The question was which of 8 films that contain zinc has a surface energy of 1.314 J/m², to within 0.040 J/m². I calculated the surface energy for one candidate at a time with r2SCAN+D3(BJ) in the unnamed plane-wave code.

Earlier calculations already give us the mean nearest-neighbour distance for every candidate, listed here:

```
candidate        crystal structure    film  mean nearest-neighbour distance (Å)
MgZn2Te3(100)                 Imm2  10.9 Å                                2.629
ZnCd2Se2S(100)               I-4m2   4.2 Å                                2.421
ZnSiN2(11-20)                 P3m1   7.7 Å                                1.756
ZnCN2(110)                   I-42d   9.3 Å                                1.392
ZnAlInO4(11-20)                R3m   4.9 Å                                1.884
Zn2SeS(11-20)                 P3m1   5.8 Å                                2.304
ZnCdSeS(11-20)                 R3m  12.0 Å                                2.396
ZnO(110)                  P4_2/mnm   9.8 Å                                1.894
```

I chose candidates with one trend in mind: in earlier results for films that contain zinc, those with a larger mean nearest-neighbour distance tend to have a lower surface energy.

I started with MgZn2Te3(100), which came out at 0.450 J/m².

The value falls short, which calls for a smaller mean nearest-neighbour distance. ZnAlInO4(11-20), with 1.884 Å, gave 1.599 J/m².

Being above the target, this pointed towards a larger mean nearest-neighbour distance, so I took ZnO(110) next, with a mean nearest-neighbour distance of 1.894 Å, and got 1.311 J/m².

So this is the crystal in question, and the search ended after three runs.